The target is a mean nearest-neighbour distance of 2.4727 Å, within 0.0400 Å, and the candidates are 11 crystals of space group R-3m. Calculations with r2SCAN+D3(BJ) in VASP are run for one of them at a time. We already know the mean atomic mass of all candidates, as follows.

```
candidate   mean atomic mass (u)
Bi2Te2Se                     150
Ga2S3                         47
InS                           73
Al4C3                         21
LiAgCl2                       46
Sb2Se3                        96
Rb2KAu3Sb2                   131
GaAgO2                        52
Bi2Sb2Se3                    128
RbNaF2                        37
As4S3                         57
```

In earlier results for crystals of space group R-3m, the mean atomic mass and the mean nearest-neighbour distance mostly rise together: a higher mean atomic mass tends to come with a larger mean nearest-neighbour distance. This informs which candidate we take.

First we calculate Sb2Se3 and obtain 2.8285 Å. Too high. The next candidate, GaAgO2, has a lower mean atomic mass of 52 u and gives 2.0167 Å. The straight line through the two most recent results meets the target at a mean atomic mass near 77 u. So InS is next, at 73 u, and it gives 2.5221 Å. If we draw a straight line through the last two results, the target falls at a mean atomic mass of roughly 71 u. The closest candidate left is As4S3, at 57 u, which yields 2.5107 Å. This crystal satisfies the requirement, and we can stop after four runs.